### Dependence of the volume per atom of TaNbO5 (Pm) on the biaxial strain in the (001) plane and search for a target value

The question addressed here is which biaxial strain in the (001) plane yields a volume per atom of 13.386 Å³ for TaNbO5 (Pm), within 0.040 Å³. It is answered by PET-MAD-S 1.6 calculations in UPET. Runs can be carried out at -2, -1, 0, +1 and +2 % and at no other settings.

Starting at 0 %, the calculation yields 13.795 Å³. It is known that stretching a crystal usually gives it more volume. With the value so far too high, -1 % was therefore calculated next, giving 13.605 Å³. The straight line through the two latest values crosses the target at roughly -2.2 %. Accordingly, -2 % is chosen as the nearest available setting, and 13.405 Å³ is obtained. This is within the tolerance of the target, 13.386 Å³, and the search was ended after three runs.